A density of 4.9 g/cm³, within 0.2 g/cm³, is wanted from one of 8 crystals of space group R-3m that contain selenium. Calculations with WC in GPAW 26.7.0 test the candidates one after another. The table gives the known mean atomic mass of each candidate.

| candidate | mean atomic mass (u) |
|---|---|
| TlBiSe2 | 142.83 |
| Ni2SeS | 57.10 |
| NaGaSe2 | 62.66 |
| Zn2SeS | 60.45 |
| GaHgSe2 | 107.06 |
| Mg2SeS | 39.91 |
| MgSe2 | 60.75 |
| Cd2SeS | 83.96 |

For crystals of space group R-3m that contain selenium, earlier results show that a higher mean atomic mass mostly goes with a higher density. This guides the choice.

1. First comes Mg2SeS, with a result of 3.5 g/cm³.
2. Since the value is too low, the next candidate has a higher mean atomic mass. That is MgSe2, with 60.75 u. Its result is 4.1 g/cm³.
3. With a straight line through the last two results, we expect the target near a mean atomic mass of 88.54 u. We take Cd2SeS (83.96 u) and get 6.7 g/cm³.
4. The last two results, joined by a straight line, point to a mean atomic mass of about 67.89 u. Nearest among the remaining crystals is NaGaSe2, with 62.66 u. Its result is 4.8 g/cm³.

So this crystal is the one. The search took four runs.